The minimum direct gap of 12 crystals of three elements is not yet known. One with 6.387 eV, within 0.200 eV, is wanted. They are calculated one at a time with GLLB-SC in GPAW. All calculations start from structures relaxed with HSE06+D3.

The mean atomic mass of each candidate is already known:

```json
[
  {"candidate": "GaHgCl4 (P-1)", "mean atomic mass (u)": 69},
  {"candidate": "Ga2SnI6 (R3)", "mean atomic mass (u)": 113},
  {"candidate": "Bi4Sb2Se3 (P-3m1)", "mean atomic mass (u)": 146},
  {"candidate": "ZnH6C2 (P2_1/c)", "mean atomic mass (u)": 11},
  {"candidate": "HgH6C2 (P2_1/c)", "mean atomic mass (u)": 26},
  {"candidate": "H3SeC4 (P2_1/c)", "mean atomic mass (u)": 16},
  {"candidate": "Zr3SeS5 (R3)", "mean atomic mass (u)": 57},
  {"candidate": "SeCO (R3m)", "mean atomic mass (u)": 36},
  {"candidate": "Bi4P2Se3 (P-3m1)", "mean atomic mass (u)": 126},
  {"candidate": "MgH6C2 (P2_1/c)", "mean atomic mass (u)": 6},
  {"candidate": "Bi4As2Se3 (P-3m1)", "mean atomic mass (u)": 136},
  {"candidate": "AlIn2Se3 (P1)", "mean atomic mass (u)": 82}
]
```

Earlier results on crystals of three elements give a trend. Where the mean atomic mass is higher, the minimum direct gap is mostly smaller. The choice of candidate follows it. First comes H3SeC4, with a minimum direct gap of 3.755 eV. The result lies below the target. Next is MgH6C2, with a lower mean atomic mass of 6 u. It gives 6.401 eV. Its value meets the target of 6.387 eV. This is the crystal that was looked for.